Among 12 crystals that contain zinc, I want the one whose Young's modulus comes to 52 GPa within 1 GPa. The Young's modulus is calculated with PET-MAD-S 1.6 in UPET, candidate by candidate.

Earlier calculations give the following volume per atom for the candidates:

```
candidate       structure  volume per atom (Å³)
Zn2AlAgSe2S2         Fmm2                21.969
Zn3Hg5Se4S4            Cm                25.200
Zn5Hg3SeS7           P3m1                22.268
ZnSnAs2             I-42d                25.311
Zn4CdSeS4             R3m                21.297
ZnPbTe2              R-3m                28.774
SrZnNF             P4/nmm                14.246
ZnCd2HgTe2Se2          Pm                30.415
Zn2CdHgTe4             Cm                31.809
ZnCd2Se3            I-4m2                26.673
Mg3Zn6Cd3Se11S       P31m                24.824
MgZn3Se4            I-42m                23.584
```

Among crystals that contain zinc, a larger volume per atom has mostly gone with a lower Young's modulus in earlier results, so I let the volume per atom guide my choice.

I begin with ZnSnAs2 and get 82 GPa.

That is above the target. I move to a larger volume per atom and take Zn2CdHgTe4 (31.809 Å³), which gives 43 GPa.

A straight line through the last two results puts the target at a volume per atom of about 30.309 Å³. Of the candidates left, ZnCd2HgTe2Se2 is nearest (30.415 Å³), and it gives 43 GPa.

That is below the target. I move to a smaller volume per atom and take ZnCd2Se3 (26.673 Å³), which gives 52 GPa.

This is the crystal sought. Search finished after four runs.